Matching a required maximum zone-centre phonon frequency without LO shift within crystals of space group P3m1

The question is which of these 9 crystals of space group P3m1 has a maximum zone-centre phonon frequency without LO shift of 205.07 cm⁻¹, within 6.00 cm⁻¹. The maximum zone-centre phonon frequency without LO shift is calculated with PBE in GPAW, one candidate at a time. Earlier calculations already provide the volume per atom of all candidates:

| candidate | volume per atom (Å³) |
|---|---|
| CuAuCl2 | 22.5 |
| MnCdSe2 | 27.6 |
| CuAuI2 | 31.8 |
| InCuSe2 | 25.5 |
| Cd2HgTe2Se | 34.0 |
| Na3Li3Sb2 | 24.9 |
| CuAuBr2 | 26.8 |
| MgCd3Se2S2 | 27.0 |
| Si5GeC6 | 10.8 |

Earlier results for crystals of space group P3m1 show that those with a larger volume per atom mostly have a lower maximum zone-centre phonon frequency without LO shift. That guides the choice of the next candidate. The search begins with CuAuI2, which gives 135.52 cm⁻¹. Too low. The next candidate is MnCdSe2, whose volume per atom is smaller at 27.6 Å³, and it gives 203.80 cm⁻¹. That matches the target within the tolerance, so the search stops with this crystal.